What biaxial strain in the (110) plane gives SnO2 (rutile) a strain normal to the plane of −0.77 %, within 0.08 %? r2SCAN+SOC calculations in the unnamed plane-wave code provide the answer. The choice is limited to -2, -1, +1 and +2 %, since runs are possible only there.

The first result, at −1 %, is 0.39 %.
So far the result is too high, and a crystal that is stretched in a plane usually gets thinner across it. The search therefore continues with +2 %, giving −0.75 %.
That is close enough to −0.77 %. The search needed two runs in all.